# Looking through films with (110) faces for a given ionisation energy

This entry records a search among 9 films with (110) faces for an ionisation energy of 5.749 eV, within 0.070 eV. I run LDA in GPAW 26.7.0 for one candidate at a time.

I list the band gap of each candidate here, as known from earlier calculations.

```
candidate       crystal structure                     film  band gap (eV)
ZnSnSb2(110)                I-42d                    4.4 Å            0.4
Sb4Te5Se(110)                C2/m                    7.1 Å            0.4
GaSb(110)             zinc blende                   17.1 Å            0.4
CsTl2Cl3(110)                   –   8 Å, Tl at the surface            2.1
ZrSiO4(110)              I4_1/amd                    4.6 Å            4.0
MgO(110)              zinc blende                    8.0 Å            2.9
AlSb(110)             zinc blende                   10.8 Å            0.5
In5Sb3As2(110)                  –  11 Å, As at the surface            0.4
KNa2AgH4(110)                   –  10 Å, Ag at the surface            1.0
```

Among films with (110) faces, a larger band gap has mostly gone with a higher ionisation energy in earlier results, so I let that guide which candidate to try.

For KNa2AgH4(110), the first candidate, I get 4.310 eV.

That is too low, so I take a crystal with a larger band gap: MgO(110), with 2.9 eV. It gives 5.766 eV.

I stopped here, since this crystal fits the target of 5.749 eV.